**Selection of a crystal from crystals that contain lead by its minimum direct gap**

Sought: a crystal among 9 crystals that contain lead whose minimum direct gap is 1.311 eV, within 0.100 eV. The minimum direct gap is obtained with r2SCAN in VASP 6.6.1, for one candidate at a time. The structures used here were obtained beforehand by relaxation with PBEsol. The following table gives the known mean atomic mass of each candidate.

```
candidate,structure,mean atomic mass (u)
Sr2TiPbO6,P4/mmm,52.6
CdPb3Te4,C2/m,155.6
ZrAl2PbO6,Imm2,44.8
HfTi2Pb3O9,Pm,69.3
Pb5SeS4,R-3m,124.3
Pb3Te2S,I4/mmm,151.5
SiPbP2,P3m1,74.3
PbSb2O6,P-31m,60.7
CaZrTiPbO6,P4mm,48.2
```

For crystals that contain lead, earlier results indicate that the minimum direct gap mostly falls as the mean atomic mass rises. Candidates were therefore chosen on this basis.

The calculation for the first candidate, Sr2TiPbO6, yields 2.081 eV. Since the value is too high, a candidate with a higher mean atomic mass is chosen. SiPbP2 (74.3 u) gives 1.323 eV. The target 1.311 eV is thereby met, so this crystal was taken as the one looked for.